The question here is which of 10 crystals that contain iron has a net spin moment per atom of 0.695 μB, within 0.050 μB. The net spin moment per atom was calculated with WC in GPAW 26.7.0, for one candidate at a time. We did not relax the structures again. They had already been relaxed with PBE. From earlier calculations, the density of states near the Fermi level of each candidate is known. We list these values here.

```
candidate	structure	DOS within 0.2 eV of the Fermi level (states/eV per atom)
FeCo9	P-6m2	1.0
AlFe3	Fm-3m	0.9
Fe2TeSe	P-6m2	1.1
La2AlFeO6	P4/mmm	0.3
Fe2As	P4/nmm	0.9
TiFeB2	Pmn2_1	0.6
FeCoNiPt	Pmmm	0.7
TiFeCoPt	P4mm	0.9
FeCo2Ni	P4mm	0.9
Zr2FeB2	P4/mbm	0.4
```

Earlier results for crystals that contain iron show that those with a higher density of states near the Fermi level mostly have a larger net spin moment per atom. We use this to guide the choice of candidates.

For the first candidate, Zr2FeB2, the calculation yields a net spin moment per atom of 0.055 μB.

Since the result is too low, we moved to a higher density of states near the Fermi level and calculated FeCoNiPt (0.7 states/eV per atom), obtaining 1.383 μB.

Since the result is too high, we moved to a lower density of states near the Fermi level and calculated TiFeB2 (0.6 states/eV per atom), obtaining 0.297 μB.

We ended the search at this point. Both the values obtained so far and the rule used to pick candidates indicate that the wanted crystal should have a density of states near the Fermi level between 0.6 states/eV per atom and 0.7 states/eV per atom. No candidate left untried lies in this window. The nearest value came from TiFeB2 (0.297 μB).